### Tuning Si3Ge (R3m) to a wanted in-plane stress by varying the biaxial strain in the (0001) plane

We want the biaxial strain in the (0001) plane at which Si3Ge (R3m) has an in-plane stress of -5.15 GPa, give or take 0.80 GPa. The runs below use r2SCAN+rVV10 in VASP. The settings available are -3, -1.5, +1.5 and +3 %. No other values can be run.

The first run, at -3 %, gives -7.46 GPa.

At this point the result is too low. The physics helps here: more stretching needs more tensile stress. So -1.5 % is the sensible next step, and it returns -3.55 GPa.

This is a case where the available settings are simply too coarse. The results for the neighbours -3 % and -1.5 % bracket -5.15 GPa, but neither is within tolerance. The nearest is -1.5 %, at -3.55 GPa. A straight-line interpolation between the two suggests about -2.1 %.